## Finding a crystal with the wanted minimum direct gap among crystals with the zinc-blende structure

I looked for a crystal among 8 crystals with the zinc-blende structure with a minimum direct gap of 2.477 eV, give or take 0.070 eV. Each candidate was calculated in turn with SCAN in GPAW. I used structures that had already been relaxed with PBE. The candidates, with their known mean atomic mass:

```
candidate,mean atomic mass (u)
GaP,50
BP,21
AlAs,51
GaAs,72
ZnS,49
CuCl,49
InP,73
CdS,72
```

I chose the next candidate using a trend from earlier results for crystals with the zinc-blende structure: where the mean atomic mass is higher, the minimum direct gap is mostly smaller.

I began with AlAs and got 2.271 eV. Too low. I moved to ZnS, whose mean atomic mass is lower at 49 u, and got 2.499 eV. This is the crystal I was looking for, so the search ends here.